**A crystal with a set refractive index, chosen from crystals that contain tantalum**

Which of 16 crystals that contain tantalum has a refractive index of 2.41, within 0.04? The refractive index is calculated with r2SCAN in the unnamed plane-wave code, one candidate at a time. The following table lists the band gap of each candidate, taken from earlier calculations.

```
candidate           structure  band gap (eV)
Na2LiTaSe3S                Cm           3.06
YTa3O9                   Pnma           3.27
Na3TaSe3S                 R3m           3.13
LuTaO4                   P2/c           4.63
Rb2KTa2NbO9              P3m1           2.80
TaNbIn2O8                  P2           3.93
Ca2ScTaO6               Fm-3m           3.73
Y2TaNbO8                   C2           4.16
TaCu3Se4                P-43m           1.78
K3TaO8                  I-42m           3.94
CsTaO3       cubic perovskite           2.27
Ca2LaTaO6                C2/m           3.94
TaAgO3       cubic perovskite           2.38
TaZnCdN3                 C2/m           1.59
Ba4Ta2O9               P6_3/m           4.59
LaMg2TaO6                C2/m           3.69
```

Since earlier results for crystals that contain tantalum show that those with a larger band gap mostly have a lower refractive index, the band gap of each candidate offered a guide to where its refractive index would lie.

For the first candidate, Ca2LaTaO6, the calculated refractive index is 2.03.

This is too low, so a crystal with a smaller band gap is next: Na2LiTaSe3S, whose band gap is 3.06 eV. It gives 1.61.

With Na2LiTaSe3S, the result moved in the wrong direction, so the band gap does not fully determine the outcome. The search continues from here. With the value too low, a candidate with a smaller band gap follows. TaZnCdN3, whose band gap is 1.59 eV, gives 3.13.

The last two results, joined by a straight line, point to a band gap of about 2.29 eV. Running CsTaO3 (2.27 eV), the nearest remaining, gives 2.39.

The search ends here, as this crystal is the one that was looked for.